Which of 13 crystals that contain cobalt has a maximum atomic spin moment of 2.5 μB, within 0.1 μB? To answer this, the maximum atomic spin moment is calculated candidate by candidate at the PBE level using GPAW 26.7.0. Structural relaxation was carried out beforehand at the LDA level. The density of states near the Fermi level of each candidate, known from earlier calculations, is listed below.

```
candidate,structure,DOS within 0.2 eV of the Fermi level (states/eV per atom)
CoGeBi2O6,R3,0.6
Co2NiCu,Cm,1.1
CoWAs,P4/nmm,0.9
Fe7Co,Im-3m,0.9
AlCo2Mo,Heusler,0.9
Fe5Co3Ni2,P4/mmm,1.0
Mn2Co4GeSb,R-3m,0.4
Fe5Co3Pt2,P4/mmm,0.7
NbAlCo6,P4/mmm,1.2
InCoCuAu,F-43m,0.7
Co2IBr3,P-6m2,1.6
FeCoPb2O6,Fm-3m,0.6
FeCoRuSi,F-43m,0.5
```

Previous results for crystals that contain cobalt reveal an inverse correlation: those with a higher density of states near the Fermi level mostly exhibit a smaller maximum atomic spin moment. This informs the order of evaluation.

The initial calculation, for InCoCuAu, returns a maximum atomic spin moment of 0.6 μB.

The result is below the target, so FeCoRuSi, with a lower density of states near the Fermi level of 0.5 states/eV per atom, is calculated next and gives 2.7 μB.

With the value too high, a higher density of states near the Fermi level is sought, and CoGeBi2O6 (0.6 states/eV per atom) is selected. It returns 2.5 μB.

This crystal thus satisfies the target, and the search ends after three runs in total.